Pressure required for a target density in BaLiAs (P-6m2)

The question was at which pressure the density of BaLiAs (P-6m2) reached 4.669 g/cm³, within 0.009 g/cm³. It was answered with PET-OMAD-S calculations in UPET. Runs were available for 0, 0.5, 1 and 1.5 GPa, and only for these.

The run at 0 GPa came first and yielded 4.612 g/cm³. The result up to this point was too low, and pressure raises the density. The search accordingly moved to 0.5 GPa, where the value was 4.675 g/cm³. The result lay within the tolerance of the target, so no further runs were made.